The aim was to identify, among 12 crystals that contain barium, a crystal whose formation energy is -2.784 eV/atom to within 0.090 eV/atom, with each candidate calculated in turn by PBEsol in the unnamed code.

The volume per atom of each candidate is known from earlier calculations and is listed in the following table.

```
candidate    structure  volume per atom (Å³)
Ba3B2P4     P2_12_12_1                  28.2
Ba3TiSn2O9       P-3m1                  13.5
Ba2ZrTiO6        Fm-3m                  13.5
Ba2LaTaO6       P4/mmm                  16.3
BaPd2As2        I4/mmm                  20.6
Ba2VAsO6          Amm2                  16.3
Ba3TaNbO8          R3m                  17.0
BaMg4           I4/mmm                  31.0
BaNaNb2O6       P4/mmm                  12.9
BaSr3O4          Pm-3m                  17.9
Ba2SnO4           Pnma                  18.6
Ba2NbBiO6       P4/mmm                  15.6
```

Since earlier results for crystals that contain barium show that a larger volume per atom mostly goes with a higher formation energy, the candidates are chosen with this in mind.

Calculated first, Ba3TiSn2O9 has a formation energy of -2.616 eV/atom. With the result above the target, we turned to BaNaNb2O6, whose volume per atom of 12.9 Å³ is smaller, and found -2.776 eV/atom. As this value agrees with -2.784 eV/atom within the tolerance, this is the crystal sought, and the search ends here.